Search over 11 crystals that contain indium for an elastic constant C33 of 99.64 GPa, within 10.00 GPa. Method: SevenNet-0. Program: SevenNet. One candidate per run. From earlier calculations, the candidates have the following values of formation energy.

| candidate | structure | formation energy (eV/atom) |
|---|---|---|
| AlGa3In2Sb6 | P3m1 | −0.13 |
| Sc4InN5 | R-3m | −1.51 |
| LiHf2InO6 | R3 | −2.82 |
| In3SbAsN | P3m1 | 0.15 |
| AlInSe3 | P6_3/mmc | −0.59 |
| ScInCu2O4 | P312 | −1.79 |
| BaIn2AuGe | I4mm | −0.50 |
| CaIn2SbP | P6_3mc | −0.48 |
| InAuPd | P6_3/mmc | −0.36 |
| AlGaIn2O6 | P-6m2 | −2.03 |
| In5SbAs2P2 | R3m | −0.18 |

For crystals that contain indium, earlier results indicate that the elastic constant C33 is mostly lower where the formation energy is higher. The search uses this to decide which candidate to try.

1. The first candidate is LiHf2InO6. Its elastic constant C33 is 139.64 GPa.
2. This is too high. The next candidate is ScInCu2O4, whose formation energy is higher, at −1.79 eV/atom. It gives 325.42 GPa.
3. ScInCu2O4 goes against the rule of thumb. Its result is further from the target. The formation energy alone does not decide. The search continues. Since the result is above the target, we pick a crystal with a higher formation energy, namely In3SbAsN (0.15 eV/atom). It gives 90.63 GPa.

This is the crystal searched for. The search ends.